This page follows a search among 10 crystals that contain cobalt for a degree of spin polarisation near the Fermi level of 10 %, within 2 %. Each candidate gets its own RPBE calculation in Quantum ESPRESSO 7.5. We take the structures from an earlier relaxation with PBEsol.

Below, each candidate comes with its known mean atomic mass.

```
candidate,mean atomic mass (u)
La2HfCoO6 (P4/mmm),61.12
Fe2Co3Pt3 (P4mm),109.22
YCo5 (P6/mmm),63.93
Co3MoGe4 (R3),70.41
La2TiCoO6 (P4/mmm),48.06
FeCoPt (Imm2),103.29
MnAlCoNi (P4mm),49.89
Co4NiRu5 (P4/mmm),79.98
CoSi (Pmmn),43.51
Co3Au3Ru2 (P4mm),121.23
```

Among crystals that contain cobalt, a higher mean atomic mass mostly goes with a higher degree of spin polarisation near the Fermi level, according to earlier results. This guides which candidate we try.

We begin with Co3MoGe4 and obtain a degree of spin polarisation near the Fermi level of 15 %. Since the value is too high, we try YCo5, which has a lower mean atomic mass (63.93 u). It gives 78 %. Contrary to the rule of thumb, the value for YCo5 lies further off, so the mean atomic mass is not the whole story. We need a lower result, so we take CoSi, with a lower mean atomic mass of 43.51 u. The calculation gives 10 %. The search therefore ends with this crystal as the one we are looking for.